Goal: find the strain along [11-20] under uniaxial stress at which the density of TaB2 (P6/mmm) reaches 12.32 g/cm³, within 0.01 g/cm³. Calculations with MS2 in VASP answer this. Possible settings: 0, +1.2, +2.4 and +3.6 % only.

The first run, at 0 %, gives 12.39 g/cm³.

Current result too high, and stretching a crystal usually lowers its density, so the search moves to +1.2 %. Result: 12.32 g/cm³. This is within the tolerance, so the search ends.